It is asked at which biaxial strain in the (001) plane the density of HfTi2SiO8 (C2/m) reaches 5.63 g/cm³, within 0.01 g/cm³. The question is answered by calculations with MACE-MPA-0 in MACE. The settings open to calculation are restricted to -2, -1, 0, +1 and +2 %.

The first run, at −1 %, gives 5.78 g/cm³. Because the current result is too high and stretching a crystal usually lowers its density, the search proceeds to +1 %. The value found there is 5.68 g/cm³. A straight line through the last two runs reaches the target at about +2.0 %. The nearest available setting is +2 %, which gives 5.63 g/cm³. With this result the target of 5.63 g/cm³ is reached within the tolerance, and the search is ended.